The task is to find, among 9 crystals that contain lead, one whose bulk modulus is 40.5 GPa to within 3.0 GPa. Each candidate is calculated in turn with PET-OMat-S in UPET. The following table gives the volume per atom for each candidate, as obtained in earlier calculations.

| candidate | structure | volume per atom (Å³) |
|---|---|---|
| Si5PbC6 | P31m | 11.57 |
| Ba4SnPb3S8 | P1 | 31.81 |
| Ge2SnPb | R3m | 31.78 |
| MgGePb2N4 | Ama2 | 15.84 |
| RbPbI2Br | P4/mmm | 48.73 |
| LaSn2Pb | P4/mmm | 28.90 |
| TiCuPbH6 | F-43m | 11.06 |
| Pd2GePb | Pmn2_1 | 19.30 |
| Pb4Te2SeS | C2/m | 31.85 |

Earlier results for crystals that contain lead show that those with a larger volume per atom mostly have a lower bulk modulus. We use this to guide the choice. The search starts at Si5PbC6, and the bulk modulus we obtain is 183.0 GPa. The result is above the target, so the next candidate should have a larger volume per atom. We take RbPbI2Br, whose volume per atom is 48.73 Å³, and get 16.5 GPa. That is too low, so we turn to a crystal with a smaller volume per atom: Pb4Te2SeS, with 31.85 Å³. It gives 42.6 GPa. This crystal is the one we were looking for, since its result lies within the tolerance of the target.